Calculations with r2SCAN in VASP are run on 12 crystals that contain lead, one after the other, until one has a minimum direct gap of 2.72 eV within 0.10 eV. Earlier calculations give the volume per atom for each candidate. These values are listed below.

| candidate | structure | volume per atom (Å³) |
|---|---|---|
| PbSe2 | Pbcn | 31.375 |
| Ba2Sn3PbO9 | P4/mmm | 13.959 |
| Sr2SnPbO6 | Fm-3m | 14.293 |
| MgPbS2 | P3m1 | 28.157 |
| Ba3Ta2PbO9 | P6_3/mmc | 16.884 |
| Hf2SnPb3O9 | Amm2 | 14.068 |
| Pb8TeSe7 | C2/m | 30.120 |
| Zn2Pb6Se5S3 | Pm | 27.480 |
| Pb2SeS | Pmn2_1 | 28.218 |
| Nb2Pb4O9 | P-3m1 | 15.937 |
| Sr2HfPbO6 | Pmm2 | 14.521 |
| HfAl2PbO6 | R32 | 10.398 |

Among crystals that contain lead, earlier results link a larger volume per atom to a smaller minimum direct gap in most cases. We use this to choose.

The first candidate is Pb8TeSe7. Its minimum direct gap comes out at 0.62 eV. The value is below the target, so we pick a smaller volume per atom. Ba3Ta2PbO9 has 16.884 Å³ and gives 3.52 eV. The result exceeds the target. We move to Zn2Pb6Se5S3, with a larger volume per atom of 27.480 Å³, and get 0.99 eV. The search stopped after three runs. According to the results and the search rule, the wanted volume per atom lies between 16.884 Å³ and 27.480 Å³. No untried candidate has a volume per atom in this range. The closest result was 3.52 eV, for Ba3Ta2PbO9.